The aim is to find, among 11 crystals that contain praseodymium, one with a mean nearest-neighbour distance of 2.26 Å, within a tolerance of 0.04 Å. The calculations use PBEsol in VASP and are done one candidate at a time. The table below gives the mean atomic mass of every candidate, which is known beforehand.

| candidate | structure | mean atomic mass (u) |
|---|---|---|
| PrBC | I4mm | 54.58 |
| Pr2SnPb2 | P4/mbm | 162.99 |
| PrN | rock salt | 77.46 |
| Pr2Ta2O9 | C2/m | 60.59 |
| CePrH4 | R-3m | 47.51 |
| PrCdAu2 | Heusler | 161.81 |
| NaPrS2 | R-3m | 57.01 |
| PrO2 | rutile | 57.64 |
| PrO | rock salt | 78.45 |
| PrGaO3 | cubic perovskite | 51.73 |
| Pr2TiCdO6 | Fm-3m | 53.81 |

Among crystals that contain praseodymium, a higher mean atomic mass has mostly gone with a larger mean nearest-neighbour distance in earlier results. We use this to pick the next candidate.

The first candidate is PrO, whose mean nearest-neighbour distance comes out at 2.46 Å. The value is too high, which points to a lower mean atomic mass. The next choice, PrO2 at 57.64 u, yields 2.23 Å. This is the crystal we were looking for, and the search ends here.